Goal: find which of 14 crystals that contain indium has a band gap of 1.68 eV, within 0.07 eV. We calculate the band gap one candidate at a time with HSE12s in VASP. Structures come from an earlier relaxation with r2SCAN. Here is the mean atomic mass for every candidate, known before the search:

```
candidate	structure	mean atomic mass (u)
InSb	Cmcm	118.3
InSb	wurtzite	118.3
La2AlInO6	R-3	51.6
In2Te	CdI2 type	119.1
GaInN2	Cm	53.1
In3AsP2	Imm2	80.2
Ga2In2AsP3	R3m	67.1
InSb	C2/m	118.3
GaInAsN	Pmc2_1	68.4
In3Tl5Te4	P3m1	156.4
InCuSe2	P-4m2	84.1
AlGaIn2N4	P3m1	47.8
ZnIn4P4S	R3m	68.1
InSb	zinc blende	118.3
```

For crystals that contain indium, past results show mean atomic mass and band gap mostly moving in opposite directions: a higher mean atomic mass, a smaller band gap. That steers the search. InCuSe2 goes first and gives 0.90 eV. Too low, so we chose GaInAsN, with a lower mean atomic mass of 68.4 u. It gives 0.43 eV. The result for GaInAsN goes against the guide, so there is more at play than mean atomic mass. We keep going. To bring the value up I chose AlGaIn2N4, with a lower mean atomic mass (47.8 u). It gives 1.67 eV. That settles it: this is the crystal we were looking for.